Task: find the pressure at which the volume per atom of Li2TaNbO6 (R3) reaches 11.413 Å³, within 0.070 Å³. We answer this with PET-OMat-S calculations in UPET. The available settings are 0, 2.5, 5, 7.5 and 10 GPa. No other values can be used.

Run 1 is at 7.5 GPa. We get 10.661 Å³. The value so far is too low. Since pressure lowers the volume per atom, we move to 2.5 GPa. It gives 11.221 Å³. A straight line through the last two points crosses the target near 0.8 GPa. The closest setting we can run is 0 GPa. It gives 11.578 Å³. The target 11.413 Å³ lies between the results for 0 GPa and 2.5 GPa. These two settings are neighbours. Neither result is within the tolerance. The closest is 0 GPa, with 11.578 Å³. A straight line between the two results reaches the target at about 1.2 GPa.

The table below lists all runs in the order in which they were made.

```
pressure (GPa)  volume per atom (Å³)
7.5                           10.661
2.5                           11.221
0                             11.578
```